Using PET-OMat-S in UPET, we calculate the elastic constant C11 of 10 crystals that contain vanadium one by one until a value of 464.79 GPa, within 7.00 GPa, is found.

For each candidate, the formation energy is already known from earlier calculations, and we list it below.

```
candidate         formation energy (eV/atom)
VCo6Ge6 (P6/mmm)                       -0.20
Nb4V2C3 (P-3m1)                        -0.46
Ti2VSiC4 (P3m1)                        -0.08
VW2N3 (P-6)                            -0.52
V3Cu2 (I4/mmm)                          0.03
VAlC2 (P6_3mc)                          0.12
V2ReW (Heusler)                        -0.24
VCrSiC (R3m)                           -0.32
HfTiVN3 (I4mm)                         -1.53
TaV2W (Heusler)                        -0.01
```

Earlier results for crystals that contain vanadium show that those with a higher formation energy mostly have a lower elastic constant C11. We use this to guide the choice among the candidates.

The first candidate is VCrSiC. Its elastic constant C11 is 290.92 GPa.

Too low. Following the rule of thumb, we move to a lower formation energy and calculate VW2N3 (-0.52 eV/atom), which gives 409.90 GPa.

The result lies below the target, and we therefore turn to a crystal with a lower formation energy: HfTiVN3, whose formation energy is -1.53 eV/atom. It gives 461.24 GPa.

Since the result falls within the tolerance, the search ends with this crystal.